# Determination of the pressure at which ZrTe2 (CdI2 type) attains a specified c-axis Drude plasma energy

The pressure at which the c-axis Drude plasma energy of ZrTe2 (CdI2 type) reaches 2.48 eV, within 0.02 eV, is sought. It is determined by calculations with PBE+D3(BJ) in VASP 6.6.1. No settings other than 0, 2, 4 and 6 GPa are available for runs.

The search is begun at 6 GPa, where 2.55 eV is found.

At the outermost setting used in the first run, the value came out too high, which leaves only the settings on one side. Of these, 4 GPa is taken next and gives 2.49 eV.

The target of 2.48 eV is thus reached within the tolerance, and the search ends here.